Search among films that contain aluminium for a target electron affinity

The task is to find which of 13 films that contain aluminium has an electron affinity of 1.95 eV, to within 0.10 eV. The electron affinity is calculated for one candidate at a time with HSE06 in VASP. Relaxed structures from PBEsol served as the starting point for these calculations.

The table below lists the band gap of every candidate, as obtained in earlier calculations.

| candidate | crystal structure | film | band gap (eV) |
|---|---|---|---|
| BaAl2Te4(100) | I422 | 4.2 Å | 2.92 |
| Al2O3(0001) | – | 9 Å, Al at the surface | 6.47 |
| Al3In2P5(11-20) | R3m | 4.0 Å | 2.76 |
| YScAlN3(11-20) | P3m1 | 6.4 Å | 2.23 |
| AlGaSbAs(11-20) | R3m | 12.6 Å | 1.32 |
| AlGaSbP(11-20) | P3m1 | 12.3 Å | 1.39 |
| Al3SbAs2(100) | Imm2 | 8.3 Å | 1.69 |
| AlGa2As3(11-20) | P3m1 | 4.0 Å | 2.36 |
| ScAlInN3(001) | – | 10 Å, Al at the surface | 0.97 |
| Al3As2P(100) | I-4m2 | 9.9 Å | 1.43 |
| InAlN2(110) | I-42d | 5.0 Å | 1.81 |
| Al2InAsP2(100) | Imm2 | 8.0 Å | 2.02 |
| Al2GaAs3(100) | I-4m2 | 10.0 Å | 1.38 |

Past results for films that contain aluminium suggest that a larger band gap mostly means a smaller electron affinity, and this is used to guide the search.

1. Starting with YScAlN3(11-20), the electron affinity comes out at 1.72 eV.
2. This is below the target, so a crystal with a smaller band gap was chosen next: InAlN2(110), whose band gap is 1.81 eV. It gives 3.95 eV.
3. Since the value is too high, the search moves to a larger band gap and takes Al2InAsP2(100) (2.02 eV), which yields 3.88 eV.

Search closed after three runs. On the results to date and the rule used to guide the search, the required crystal should have a band gap between 2.02 eV and 2.23 eV. None of the candidates not yet tried falls within that range. The nearest result was that of YScAlN3(11-20), at 1.72 eV.